I want the pressure at which SrTiO3 (Amm2) has a change in volume per atom of -1.7 %, to within 0.1 %. To find it, I run PBEsol calculations in VASP. For the calculations, I am limited to 1.5, 3, 4.5 and 6 GPa.

Starting at 4.5 GPa, I get -2.4 %. This is too low, and one run does not tell me which way to go, so I try 1.5 GPa. It gives -0.9 %. A linear estimate from the last two runs puts the target at about 3.1 GPa. I use the nearest setting, 3 GPa, and obtain -1.7 %. I am now within the tolerance of the target and stop after three runs.